Among 11 crystals that contain copper, I want the one whose band gap comes to 2.6 eV within 0.1 eV. The band gap is calculated with TM in VASP, candidate by candidate.

Table of mean nearest-neighbour distance for the candidates, taken from earlier calculations:

\begin{tabular}{lrr}
\hline
candidate & structure & mean nearest-neighbour distance (Å) \\
\hline
AlNi2Cu & P4/mmm & 2.47 \\
Zn2GaCuS4 & I-42m & 2.30 \\
Zn2InCuS4 & I-42m & 2.32 \\
CuPd & CsCl type & 2.57 \\
Y3CuN & Pm-3m & 2.55 \\
Ga2CuPSe2 & I-4m2 & 2.37 \\
YCuO3 & cubic perovskite & 2.04 \\
YCuO2 & P6\_3/mmc & 1.94 \\
NbCuN2 & R-3m & 1.91 \\
NiCuAg2Sn2 & Immm & 2.65 \\
AlCd2CuSe4 & I-4 & 2.46 \\
\hline
\end{tabular}

My choice follows earlier results for crystals that contain copper, in which a larger mean nearest-neighbour distance mostly came with a smaller band gap. First candidate: AlCd2CuSe4. Its band gap comes out as 0.7 eV. The result is too low. Next is YCuO2, with a mean nearest-neighbour distance of 1.94 Å, which is smaller. It gives 2.6 eV. This is the crystal sought. Search finished after two runs.